For ZrGePb2N4 (Cm), the aim is to locate the biaxial strain in the (100) plane at which the mean nearest-neighbour distance equals 1.998 Å within 0.001 Å. The runs below were done with PET-MAD-S 1.6 in UPET 0.3.1. For this question the available runs cover -3, -2, -1 and 0 % only.

The search begins at 0 %, where the result is 2.007 Å.

So far the result is too high. It is known that stretching a crystal usually moves its atoms apart, so -1 % is the natural next step, and it gives 2.005 Å.

The last step went the right way but not far enough, so the next run is at -2 %, further on, and gives 2.003 Å.

The direction is right but the distance too short. At -3 %, further along, the value comes out at 1.998 Å.

This result lies within the tolerance, and the search ends.